# Dependence of the volume per atom of NbN (WC type) on pressure

The search described here concerns the pressure at which the volume per atom of NbN (WC type) attains 10.52 Å³, allowing a deviation of 0.01 Å³. It relies on calculations with PBEsol, run in the unnamed code. For this purpose, computations are limited to the values 0, 1.5, 3 and 4.5 GPa.

A first calculation is carried out at 0 GPa and returns 10.65 Å³.

The result so far is too high. The relation that pressure lowers the volume per atom determines the side on which the search continues, and the calculation at 3 GPa yields 10.56 Å³.

A straight line through the last two runs reaches the target at about 4.3 GPa. The nearest available setting is 4.5 GPa, which gives 10.52 Å³.

With 10.52 Å³ at 4.5 GPa, the target is reached. The search thus concluded after three runs.